This search asks which share of Ba replaced by Sr gives Ba2H3Se6N (P-62m) a lattice parameter c of 4.581 Å, to within 0.010 Å. Each step is a PBE calculation in the unnamed code. Only the settings 0, 25, 50, 75 and 100 % are available for calculation.

The first run, at 50 %, gives 4.526 Å. The value falls short, but a single point gives no direction. A second run at 25 % yields 4.574 Å. The value falls inside the tolerance around the target, which ends the search after two runs.